The question is which of 11 crystals that contain titanium has a density of states near the Fermi level of 0.47 states/eV per atom, within 0.03 states/eV per atom. The density of states near the Fermi level is calculated with revPBE in FLEUR MaX-R8.1, one candidate at a time. Geometries come from a separate, earlier relaxation with PBEsol. Each candidate comes with a known mean atomic mass, listed here.

| candidate | structure | mean atomic mass (u) |
|---|---|---|
| TiN | rock salt | 30.94 |
| TiSi2 | Fddd | 34.68 |
| TiTaMo2 | Cmm2 | 105.18 |
| TiAgIr2 | P4/mmm | 135.04 |
| Ti2CoNiPd2Si2 | Pm | 60.30 |
| TiNbRu2 | P4/mmm | 85.73 |
| TiTaIr4 | F-43m | 166.28 |
| La2ScTiO6 | Fm-3m | 46.66 |
| ZrTiC | R3m | 50.37 |
| ScTiIr4 | F-43m | 143.62 |
| Ti2Pd | I4/mmm | 67.38 |

Within crystals that contain titanium, those with a higher mean atomic mass have mostly shown a higher density of states near the Fermi level in earlier results, and the selection follows this rule.

For ZrTiC, the first candidate, the result is 0.53 states/eV per atom. Since the result exceeds the target, the next choice is TiSi2, whose mean atomic mass of 34.68 u is lower. It yields 0.36 states/eV per atom. From a linear estimate, the target should correspond to a mean atomic mass of about 44.83 u. Next is La2ScTiO6, whose mean atomic mass of 46.66 u is nearest to that, giving 0.47 states/eV per atom. La2ScTiO6 meets the target with 0.47 states/eV per atom, after three runs.